**Screening crystals of space group P6_3/mmc that contain arsenic by formation energy**

Which of 8 crystals of space group P6_3/mmc that contain arsenic has a formation energy of −0.2837 eV/atom, within 0.0600 eV/atom? I calculate the formation energy with PBE in the unnamed plane-wave code, one candidate at a time.

I list below the mean nearest-neighbour distance of each candidate, as known from earlier calculations.

```
candidate    mean nearest-neighbour distance (Å)
Sr4AuPt3As4                               2.7801
Sr3BAsO3                                  2.0728
Sr4Au3PtAs4                               2.8160
LaAs                                      3.0106
Rb3As                                     3.5687
SrPtAs                                    2.7751
Ca3BAsO3                                  1.9794
Ba3BAsO3                                  2.1717
```

I chose candidates with this in mind: among crystals of space group P6_3/mmc that contain arsenic, earlier results show that the formation energy is mostly higher where the mean nearest-neighbour distance is larger. The first candidate is SrPtAs, with a formation energy of −1.0125 eV/atom. That is too low, so I take a crystal with a larger mean nearest-neighbour distance next: LaAs, with 3.0106 Å. It gives −1.3383 eV/atom. Contrary to the rule of thumb, LaAs took the value further from the target. The mean nearest-neighbour distance clearly does not decide everything, and I go on. To bring the value up, I pick Rb3As, with a larger mean nearest-neighbour distance (3.5687 Å), and get −0.2685 eV/atom. So this crystal is the one I was looking for, found after three runs.